### Finding the thickness of a film with (110) faces at which GaP (zinc blende) reaches a target electron affinity

At which thickness of a film with (110) faces does the electron affinity of GaP (zinc blende) reach 4.49 eV, within 0.04 eV? This question is answered by calculations with PBE0@PBE in GPAW 26.7.0. The calculations use structures that had previously been relaxed with PBEsol. Runs are available at 5.8, 9.6, 13.5 and 17.3 Å and at no other settings.

The first run, at 17.3 Å, gives 3.72 eV.

An extreme setting was tried first. Its result falls short of the target, which leaves settings on one side only. Next: 13.5 Å, with 3.84 eV.

Since the previous step did not go far enough, the search continues at 9.6 Å, with the result 3.87 eV.

The direction is correct, yet the step was too small. We proceed to 5.8 Å and obtain 4.51 eV.

This result lies within the tolerance of the target, and the search ends here.